At which share of Li replaced by Na does the band gap of LiF (rock salt) attain 8.67 eV, within a tolerance of 0.07 eV? This question is addressed by HSE06+D3(BJ) calculations in VASP. The crystal structures entering these calculations had been optimized with PBEsol. The available runs are restricted to settings of 0, 25, 75 and 100 %.

The search starts at 25 % and returns 10.19 eV. Because the value is too high and one run alone does not reveal which way to proceed, a second calculation at 0 % is carried out. It returns 11.56 eV. The straight line through the preceding two runs meets the target at roughly 53 %. At the nearest available setting, 75 %, the result is 8.87 eV. The last step went in the right direction but not far enough, so the next run is made further on, at 100 %. It gives 8.50 eV. No available setting meets the target of 8.67 eV within the tolerance. The adjacent settings 75 % and 100 % bracket it, and the nearer result is that of 100 %, namely 8.50 eV. A straight line between the two results would reach the target near 89 %.